## Which biaxial strain in the (100) plane gives Te4Se5 (P1) the wanted volume per atom

The aim is the biaxial strain in the (100) plane at which the volume per atom of Te4Se5 (P1) comes to 27.60 Å³, within 0.04 Å³. The runs use PBEsol in GPAW. Calculations are available only at -1.5, -0.75, 0, +0.75 and +1.5 %.

At 0 %, the first run yields 27.30 Å³. The value so far is too low. Since stretching a crystal usually gives it more volume, the next run uses +1.5 %, which gives 27.73 Å³. A straight line through the two latest results meets the target near +1.05 %, so the next run uses +0.75 % and gives 27.51 Å³. No setting meets the tolerance. The results for +0.75 % and +1.5 % bracket the target of 27.60 Å³, but neither lies within tolerance. The closest is +0.75 %, at 27.51 Å³. A straight line between the two results reaches 27.60 Å³ at about +1.06 %.

Each run mentioned above appears in the table below, earliest first.

| strain (%) | volume per atom (Å³) |
|---|---|
| 0 | 27.30 |
| 1.5 | 27.73 |
| 0.75 | 27.51 |